We look for the pressure at which the volume per atom of W2Mo5 (C2/m) reaches 15.521 Å³ within 0.020 Å³, and answer this with EAM calculations in LAMMPS 22 Jul 2025. The available settings are 0, 2.5, 5 and 7.5 GPa, and no others.

Our first run uses 0 GPa and returns 15.773 Å³. So far the result is too high, and pressure lowers the volume per atom. The search therefore continues with 5 GPa and obtains 15.518 Å³. The value falls within the tolerance, and the search concludes here. Between the runs, the value of exactly 15.521 Å³ corresponds to about 4.94 GPa.